We look for the biaxial strain in the (001) plane at which Li2AlNiO4 (C2/m) has an in-plane stress of -3.26 GPa, within 0.30 GPa. The runs use SevenNet-l3i5 in SevenNet. The set of settings for which results can be obtained is limited to -1.5, -0.75, +0.75 and +1.5 %.

At -0.75 %, the first run yields -1.72 GPa. The last result is too high, and more stretching needs more tensile stress. Accordingly, -1.5 % is tried next. It yields -3.46 GPa. The result lies within the tolerance, and the search stops here, after two runs.